The question here is which of 8 point defects in crystals that contain lithium has a defect formation energy of 2.753 eV, to within 0.090 eV. I calculated the defect formation energy of the candidates one after another with r2SCAN+rVV10, using the unnamed code.

Earlier calculations provide the outward shift of the neighbours for each of the candidates. These values are collected in the table below.

```
candidate      crystal structure                                             defect  mean outward shift of neighbours (Å)
Li3AlGa2Se3S3                 Cm         Li vacancy (site 2 of 2), cell of 35 atoms                                 0.027
Li2Ga4PtRh                  R-3m                       Li vacancy, cell of 31 atoms                                −0.116
LiBiO3                       R-3                       Bi vacancy, cell of 39 atoms                                 0.199
LiMg14Sn                    Amm2  Li-on-Mg antisite (site 7 of 7), cell of 32 atoms                                −0.016
LiSc2Co                  Heusler                Li-on-Sc antisite, cell of 32 atoms                                −0.019
Li2VAlO4                    Pmmn                 V-on-Li antisite, cell of 32 atoms                                 0.021
LiNi2P2                   I4/mmm                        P vacancy, cell of 24 atoms                                 0.025
LiAsSe2                     C2/m         Se vacancy (6-fold site), cell of 31 atoms                                −0.065
```

The choice of candidates was guided by earlier results for point defects in crystals that contain lithium, in which a larger outward shift of the neighbours was mostly accompanied by a higher defect formation energy.

1. I began with the Li-on-Mg antisite in LiMg14Sn and found a defect formation energy of −0.176 eV.
2. That is too low. Moving to a larger outward shift of the neighbours, I calculated the Li vacancy in Li3AlGa2Se3S3, whose outward shift of the neighbours is 0.027 Å, and found 2.805 eV.

This matches the target of 2.753 eV within the tolerance, so the search ended here after two runs.